Finding the biaxial strain in the (001) plane that gives AlInAs2 (P-4m2) its wanted isotopically pure lattice thermal conductivity at 300 K

For AlInAs2 (P-4m2), we search for the biaxial strain in the (001) plane that yields an isotopically pure lattice thermal conductivity at 300 K of 18.0 W/(m K) within 0.2 W/(m K), running PET-OMat-S+D3(BJ) calculations in UPET. Runs are available at -3.6, -2.4, -1.2 and 0 % and at no other settings.

At -3.6 %, the first calculation yields 16.4 W/(m K). The initial run, at the extreme setting, undershoots. Since nothing lies further out, the search continues inward with -1.2 %, which returns 19.2 W/(m K). A linear estimate places the target at about -2.2 %. Taking the nearest available setting, -2.4 %, we obtain 18.0 W/(m K). The value now falls within the tolerance, which ends the search after three runs.